Which share of Ge replaced by Si gives HfMn3Fe3Ge6 (P2) a volume per atom of 13.934 Å³? We accept results within 0.070 Å³. The calculations use UPET with PET-OMat-S. Only a fixed set of settings can be used. These are 0, 16.7, 66.7, 83.3 and 100 %.

We start at 66.7 %. The result is 12.954 Å³. We are below the target. To find the direction, we also run at 100 %. This gives 12.539 Å³. This moved away from the target. The next run is at 16.7 %, on the other side. The result is 13.742 Å³. The linear estimate from the last two runs is about 3 %. The closest setting we can use is 0 %. There the result is 13.954 Å³. This meets the target. The search is over after four runs.